The question here: at what thickness of a film with (110) faces does the mean nearest-neighbour distance of CdF2 (fluorite) reach 2.296 Å, within 0.004 Å? We answer it with r2SCAN+D3(BJ) calculations in the unnamed plane-wave code. Calculations can be done at 3.8, 9.5, 15.2 and 21 Å and at no other settings.

Our first calculation is at 3.8 Å, and it gives 2.225 Å. We started at the edge of the range and landed too low. From here the search can only go one way, so we try 15.2 Å. This gives 2.294 Å. That is within the tolerance, so the search ends here after two runs.